Runs with PBE in VASP are made on 9 crystals of space group Pmmn, one candidate at a time, to find one with a volume per atom of 17.3 Å³ to within 0.7 Å³. Each candidate's mean atomic mass is already on hand and is given in the table below.

```
candidate,mean atomic mass (u)
Si,28.09
LiSe,42.96
Ba,137.33
GaH,35.37
ZnSe3,75.57
ZnPb2N2,101.56
Al,26.98
GeSn2O3,59.67
Sn2PbO3,82.10
```

For crystals of space group Pmmn, earlier data show a larger volume per atom mostly accompanying a higher mean atomic mass. That trend informs which candidate comes next.

1. The calculation for ZnPb2N2, the first candidate, gives 27.7 Å³.
2. Above target, hence a candidate with a lower mean atomic mass: ZnSe3, with 75.57 u, giving 32.8 Å³.
3. Against expectation, ZnSe3 lands further from the target. Mean atomic mass is evidently not the only factor, and the search continues. Since that is too high, LiSe is run next for its lower mean atomic mass (42.96 u). It gives 17.9 Å³.

This crystal meets the target of 17.3 Å³, so no further candidates need checking.